## Target net spin moment per atom: a search over crystals that contain iron

Calculations with PBEsol in GPAW are run on 17 crystals that contain iron, one after the other, until one has a net spin moment per atom of 0.447 μB within 0.060 μB.

For each candidate, the volume per atom from earlier calculations is shown in the table.

```
candidate    structure  volume per atom (Å³)
FeMo2        CdI2 type                14.068
LiFe6Si3Ge         R3m                11.746
FeCoNi            C2/m                10.761
CrFe3             R-3m                10.976
FeRu2Sn        Heusler                14.533
CdFeTeO           Pmmm                17.790
FeAs         NiAs type                13.620
GaFe2Au         P4/mmm                13.585
Fe3Ge       Cu3Au type                11.635
Fe4Te3S           Pmm2                20.073
TlFe2             Cmmm                14.796
FeCo2Pd         P2_1/m                11.899
FeNi2Pd         P4/mmm                11.857
FeCo              Amm2                11.029
KLaFeBiO6        F-43m                13.210
FeIr7            Fm-3m                13.785
LiFe6Si4          R-3m                11.553
```

Earlier results for crystals that contain iron show that those with a larger volume per atom mostly have a smaller net spin moment per atom. This guides the choice.

1. First candidate: FeNi2Pd. Result: 1.156 μB.
2. To bring the value down, a crystal with a larger volume per atom is chosen. This is TlFe2 (14.796 Å³), which gives 0.000 μB.
3. Drawing a straight line through the last two results gives a volume per atom near 13.660 Å³. Next is FeAs, with 13.620 Å³. It gives 0.428 μB.

This is the crystal sought. The search ends after three runs.